The biaxial strain in the (100) plane required for a chosen density in HfTa3NbC5 (I4mm)

The density of HfTa3NbC5 (I4mm) depends on the biaxial strain in the (100) plane. We seek the setting that gives 12.561 g/cm³, within 0.020 g/cm³, using calculations with SevenNet-l3i5 in SevenNet 0.13.0. Runs may be carried out at -1.5, -0.75, 0, +0.75 and +1.5 %, and at no other settings.

Starting at -1.5 %, we obtain 12.801 g/cm³.
As the value found so far is too high and stretching a crystal usually lowers its density, the search continues with -0.75 %. The result at this setting is 12.684 g/cm³.
From a linear estimate based on the last two runs, the target should be reached at about +0.04 %. The run at 0 %, the nearest possible setting, gives 12.568 g/cm³.
This agrees with the target within the tolerance, and the search concludes.